At what biaxial strain in its plane does the band gap of ScInTe2S (single layer) come to 0.246 eV, within 0.020 eV? Calculations with LDA in VASP answer this. The available settings are limited to -2, 0, +1 and +2 %.

We start at -2 % and get 0.000 eV. The value from the first run, made at one end of the range of settings, is too low. The remaining candidates all lie on one side of it. Taking +1 % next, we get 0.294 eV. At -2 % we are on one side of the target and at +1 % on the other. A run at 0 %, between the two, gives 0.204 eV. The search ends without a match. The target of 0.246 eV falls between the results of the neighbouring settings 0 % and +1 %, yet both miss it by more than the tolerance. Of the two, 0 % comes closest with 0.204 eV. Drawing a straight line between them puts the target at about +0.5 %.

Here is a summary of all the runs above, kept in the order in which they were carried out.

| strain (%) | band gap (eV) |
|---|---|
| -2 | 0.000 |
| 1 | 0.294 |
| 0 | 0.204 |